Question: at which shear strain between [001] and [110] does the band gap of GaAs (zinc blende) reach 0.58 eV, within 0.01 eV? We answer this with r2SCAN+SOC calculations in the unnamed plane-wave code. Runs are only possible at 0, +2.25, +4.5 and +6.75 %.

Run 1 is at 0 % and gives 0.86 eV.

Run one sat at the edge of the available settings. The value it gave was too high. So the search can only move one way from here. Next up is +4.5 %, which gives 0.70 eV.

A linear estimate from the last two points puts the target near +7.9 %. We run +6.75 %, the closest setting. It gives 0.58 eV.

Result: +6.75 % gives 0.58 eV, which meets the target.